The mean nearest-neighbour distance of Al2AsP (R3m) as a function of biaxial strain in the (0001) plane

At which biaxial strain in the (0001) plane does the mean nearest-neighbour distance of Al2AsP (R3m) reach 2.429 Å, within 0.001 Å? We answer this with PBE calculations in GPAW. Only the settings 0, +1, +2 and +3 % are available for runs.

The first run, at +3 %, gives 2.433 Å. The value so far is too high. Since stretching a crystal usually moves its atoms apart, the next run uses +1 %. It gives 2.421 Å.

Fitting a straight line to the last two results puts the target near +2.3 %. The run at +2 %, the nearest setting, gives 2.429 Å. The result lies within the tolerance, and the target of 2.429 Å is met after three runs.